Out of 11 crystals of space group R32, which one has a formation energy of -0.948 eV/atom, within 0.090 eV/atom? We calculate formation energy one candidate at a time with r2SCAN+D3(BJ) in the unnamed plane-wave code.

For each candidate, the volume per atom is already known from earlier calculations, as shown in the table.

| candidate | volume per atom (Å³) |
|---|---|
| InB2N3 | 14.00 |
| Al5Mo | 14.90 |
| ScGa3O6 | 10.08 |
| TaAl5 | 15.69 |
| GaInO3 | 11.06 |
| AlInO3 | 10.46 |
| Al5W | 14.88 |
| ScB2N3 | 11.33 |
| GaB2N3 | 10.77 |
| AlInS3 | 19.44 |
| YTlO3 | 14.47 |

Here's a helpful pattern: among crystals of space group R32, the volume per atom and the formation energy tend to rise together. A larger volume per atom mostly means a higher formation energy.

The first candidate is GaInO3, which gives -1.949 eV/atom. Too low. Next is InB2N3, whose volume per atom is larger at 14.00 Å³, and it gives -0.264 eV/atom. The value being too high, the search turns to ScB2N3, which has a smaller volume per atom (11.33 Å³). Its calculated value is -0.966 eV/atom. This crystal fits, and the search ends after three runs.